The aim is to find, among 12 crystals that contain tin, one with a Debye temperature of 278.1 K, to within 8.0 K. Candidates are calculated one after another with PET-OMat-S, using UPET 0.3.1.

From previous calculations, the volumes per atom of the candidates are:

| candidate | structure | volume per atom (Å³) |
|---|---|---|
| InAgAu4Sn6 | P3m1 | 24.8 |
| NiCu5Sn2 | Pmm2 | 14.1 |
| Ge7Sn5 | R3 | 29.0 |
| ZrHfPd2Sn2 | P-4m2 | 21.6 |
| SnPbTe2 | P4/mmm | 34.3 |
| Ni5PdSn2 | Pmm2 | 13.6 |
| CaCoNiSn2 | I-4m2 | 20.7 |
| Ge2SnPbAs2P2 | Cm | 22.6 |
| VSn3S8 | R-3m | 23.4 |
| GeSn5C4 | Imm2 | 18.5 |
| CuPdSn8 | C222 | 25.0 |
| GeSn2Pb3 | P3m1 | 37.9 |

The choice is guided by a trend seen earlier for crystals that contain tin. Those with a larger volume per atom mostly show a lower Debye temperature. We start with ZrHfPd2Sn2. Its Debye temperature comes out as 291.4 K. The result is too high. We move to a crystal with a larger volume per atom, VSn3S8 (23.4 Å³), which gives 281.8 K. That matches the target 278.1 K within the tolerance, and the search ends after two runs.